The search concerns which of 12 crystals that contain niobium has a mean nearest-neighbour distance of 2.912 Å to within 0.040 Å. Candidates are evaluated one by one using PBE in VASP. The mean atomic mass of each candidate, known beforehand, is listed below.

```
candidate,structure,mean atomic mass (u)
Nb6SnPb,Pm-3,110.42
ScNbFe4,F-43m,60.21
HfTiNb2Ge8,C222,82.77
Hf2Nb3CN4,Immm,70.37
Ta2Nb2AsP3,Cm,89.44
TaNb2V2N5,R3m,53.87
ZrNb,P2_1/m,92.06
NbW3,Cu3Au type,161.11
Nb2O5,P2/m,37.97
TiNb,R-3m,70.39
NbBiO4,Cmmm,60.98
NbSi2O6,C222,27.23
```

Candidates are selected on the basis that, for crystals that contain niobium, earlier results mostly link a higher mean atomic mass with a larger mean nearest-neighbour distance.

The search begins with NbBiO4, for which a mean nearest-neighbour distance of 2.052 Å is calculated. Since this result is too low, a crystal with a higher mean atomic mass is selected next: Nb6SnPb, with 110.42 u, which gives 2.706 Å. The value falls short of the target, so a candidate with a higher mean atomic mass is chosen. For NbW3 (161.11 u), 2.886 Å is obtained. This result is within the tolerance, so this crystal was identified as the one sought.